Here I try to find, out of 15 crystals of four elements, one whose maximum zone-centre phonon frequency without LO shift is 716 cm⁻¹ within 30 cm⁻¹. Each candidate is calculated separately with PBE in VASP. For each candidate, the mean nearest-neighbour distance is available from earlier calculations:

```
candidate           mean nearest-neighbour distance (Å)
In2BAs2P (I-4m2)                                 2.3891
SrCaTi2O6 (P4/mmm)                               2.1104
KLaSn2O6 (Pmm2)                                  2.2060
In4SbAsP2 (Pm)                                   2.6305
Zn3HgTe2Se2 (P3m1)                               2.5971
Ba2TaAlO6 (Fm-3m)                                2.1717
Ba2TiSnO6 (Amm2)                                 2.1446
HgWTeO6 (P-42_1m)                                1.9029
GaIn4As3P2 (Imm2)                                2.5832
MnCoPdPt (P4mm)                                  2.5490
KLaTeS (R3m)                                     3.1234
MgZnSeS (P3m1)                                   2.4540
Al2BP2N (P3m1)                                   1.9586
LiScBi2O7 (C2)                                   2.0375
MgScTe2I (I-4m2)                                 2.8625
```

I chose candidates with this in mind: among crystals of four elements, earlier results show that the maximum zone-centre phonon frequency without LO shift is mostly lower where the mean nearest-neighbour distance is larger. MgZnSeS comes first, and its maximum zone-centre phonon frequency without LO shift is 333 cm⁻¹. Since the value is below the target, I choose Al2BP2N, whose mean nearest-neighbour distance is smaller at 1.9586 Å. Its result is 859 cm⁻¹. From a straight line through the last two points, the target should lie at a mean nearest-neighbour distance of about 2.0933 Å. Among the remaining crystals, SrCaTi2O6 at 2.1104 Å is closest. It gives 755 cm⁻¹. A linear estimate gives a mean nearest-neighbour distance of about 2.1673 Å. The nearest remaining candidate is Ba2TaAlO6 with 2.1717 Å, and its result is 743 cm⁻¹. This is the crystal I was looking for.